# Setting the minimum direct gap of PbTiO3 (P4mm) by varying the biaxial strain in the (001) plane

The target is a minimum direct gap of 2.451 eV for PbTiO3 (P4mm), with a tolerance of 0.040 eV. The setting to be varied is the biaxial strain in the (001) plane. All runs use PBEsol in VASP 6.6.1. Only the settings -1.6, -0.8, 0, +0.8 and +1.6 % can be computed. Values between them are not available.

At 0 %, the starting point, the value is 2.183 eV. This is too low. One run does not show which way to go. A second run is therefore made at −1.6 %. It gives 2.694 eV. A linear estimate from the last two results points to about −0.84 %. We take the closest setting, −0.8 %, and obtain 2.438 eV. This lies within the tolerance of the target, so the search ends.

The table below lists all runs described above, in the order in which they were made.

| strain (%) | minimum direct gap (eV) |
|---|---|
| 0 | 2.183 |
| −1.6 | 2.694 |
| −0.8 | 2.438 |